### Biaxial strain in the (0001) plane as a control on the minimum direct gap of BeO (wurtzite)

The task was to find the biaxial strain in the (0001) plane that brought the minimum direct gap of BeO (wurtzite) to 6.8 eV, within 0.1 eV. Calculations were done with PBEsol in FLEUR. The structures had been relaxed beforehand with PBE. Runs were possible only at 0, +1.2, +2.4 and +3.6 %.

Starting at 0 %, we obtained 7.3 eV. With the first run at one end of the range and its value too high, the remaining settings all lay on one side. We ran +1.2 % next and obtained 7.0 eV. A straight line through the last two runs reached the target at about +2.0 %. The nearest available setting was +2.4 %, which gave 6.8 eV. That result lay close enough to the target of 6.8 eV, so no further runs were made.